### Biaxial strain in the (001) plane and the density of ZrTiWSi6 (P2)

Calculations with r2SCAN in VASP were used to find at which biaxial strain in the (001) plane the density of ZrTiWSi6 (P2) came to 6.08 g/cm³, within 0.01 g/cm³. Runs were possible only at -1.5, -0.75, 0, +0.75 and +1.5 %.

The first calculation was done at 0 % and gave 6.23 g/cm³.

The last value was too high. The next setting, +0.75 %, was taken from the side indicated by the fact that stretching a crystal usually lowers its density, and the run gave 6.15 g/cm³.

The straight line through the two latest points met the target at about +1.41 %. At +1.5 %, the nearest available setting, the result was 6.08 g/cm³.

That value was close enough to 6.08 g/cm³, and the search stopped there, having taken three runs.

The runs described above are collected in the table below, in the order in which they were performed.

| strain (%) | density (g/cm³) |
|---|---|
| 0 | 6.23 |
| 0.75 | 6.15 |
| 1.5 | 6.08 |